The task is to find, among 12 films with (100) faces, one with a minimum direct gap of 3.70 eV (within 0.10 eV). Candidates are calculated one by one using PBEsol in VASP.

Here is the mean nearest-neighbour distance of each candidate, from earlier calculations.

| candidate | crystal structure | film | mean nearest-neighbour distance (Å) |
|---|---|---|---|
| AlGaInN3(100) | P2_1 | 14.7 Å | 1.929 |
| AlInAsP(100) | Pmn2_1 | 8.2 Å | 2.416 |
| HfO2(100) | rutile | 12.0 Å | 2.014 |
| In3SbP2(100) | I-4m2 | 10.8 Å | 2.585 |
| Ga2In3P5(100) | I-4m2 | 8.0 Å | 2.430 |
| AlGaS3(100) | C2/m | 15.1 Å | 2.287 |
| BaSrHfTiO6(100) | I-4 | 11.4 Å | 2.056 |
| Ag2Se(100) | P2_12_12_1 | 6.7 Å | 2.606 |
| In2Te5(100) | I4/m | 8.0 Å | 2.771 |
| ZrHfO4(100) | Cmmm | 13.7 Å | 2.012 |
| Al3In2AsP4(100) | Imm2 | 8.0 Å | 2.392 |
| Te2Se(100) | C2 | 7.2 Å | 2.635 |

For films with (100) faces, the mean nearest-neighbour distance and the minimum direct gap have mostly moved in opposite directions in earlier results. So we pick candidates with that in mind.

First up is AlGaS3(100), with a minimum direct gap of 1.00 eV.

The last result sits below the target. Next comes ZrHfO4(100), with its smaller mean nearest-neighbour distance of 2.012 Å, and it gives 3.67 eV.

This is the one. No further candidates are needed.